# Finding the share of Nb replaced by Ta that gives NbGe2 (P6_222) the density we want

Which share of Nb replaced by Ta gives NbGe2 (P6_222) a density of 8.8 g/cm³, to within 0.1 g/cm³? We find out by calculating with optB88-vdW in CP2K. The settings we can actually compute are 0, 33.3, 66.7 and 100 %, and that is the full list.

At 66.7 %, our first calculation gives 9.7 g/cm³. We need a lower value but can't tell the direction from one run, so we check 33.3 %. It gives 8.7 g/cm³. We now hit 8.8 g/cm³ within the tolerance, which finishes the search after two runs.